Candidates among crystals of space group P3m1 with a prescribed net spin moment per atom

A crystal with a net spin moment per atom of 1.088 μB, to within 0.060 μB, is to be found among 11 crystals of space group P3m1. Each candidate is calculated in turn with PBE in VASP. Prior to these calculations, all structures were relaxed with PBEsol. For each candidate, the density of states near the Fermi level had already been calculated. These values are collected in the table below.

```
candidate  DOS within 0.2 eV of the Fermi level (states/eV per atom)
MgZnCuO3                                                       0.523
Al2Co5Cu                                                       0.813
Fe3CoPd2                                                       1.080
TiSi2SnC2                                                      0.412
Fe3CoPt2                                                       1.159
AlCoAg                                                         0.738
Co2NiPt                                                        0.871
Ti3Ta3C4                                                       0.606
ZrCr3CN3                                                       0.628
Co2NiIr                                                        1.280
CoNiPd                                                         1.191
```

For crystals of space group P3m1, earlier results indicate that the density of states near the Fermi level and the net spin moment per atom mostly rise together. Candidates were therefore chosen on this basis.

The calculation for the first candidate, ZrCr3CN3, yields 0.111 μB. Since the value is too low, a candidate with a higher density of states near the Fermi level is chosen. Fe3CoPd2 (1.080 states/eV per atom) gives 1.707 μB. A straight line through the last two results puts the target at a density of states near the Fermi level of about 0.905 states/eV per atom. Of the remaining candidates, Co2NiPt comes closest (0.871 states/eV per atom), and it gives 1.100 μB. The target of 1.088 μB is matched within the tolerance by this crystal, and the search was closed after three runs.